The question is which of 13 crystals that contain sulfur has a density of 3.727 g/cm³, within 0.100 g/cm³. The density is calculated for one candidate at a time, with PBE+D3(BJ) in GPAW.

We know the mean atomic mass of each candidate in advance. The table shows these values.

```
candidate,structure,mean atomic mass (u)
Ge2SeS3,Cm,53
Sn2CS2,I4/mmm,63
InS,P6_3/mmc,73
HfReSe2S2,P-6m2,98
LiHS,Pmc2_1,13
PtMo3S8,P-6m2,62
NaBiS2,R-3m,74
Ti3SnS8,P-3m1,43
ZrTaS4,P-6m2,67
W2Sn2SeS7,P3m1,76
TaMo2SnSe6S2,P-6m2,86
WMo3S8,Cmcm,61
WS3,P4/ncc,70
```

Earlier results for crystals that contain sulfur show a pattern. Those with a higher mean atomic mass mostly have a higher density. This guides our choice among them.

1. We start with Sn2CS2. The calculation gives 5.856 g/cm³.
2. This result is too high. A crystal with a lower mean atomic mass is tried next. That is Ti3SnS8, with a mean atomic mass of 43 u. It gives 3.723 g/cm³.

The value meets the target of 3.727 g/cm³. The search ends with this crystal.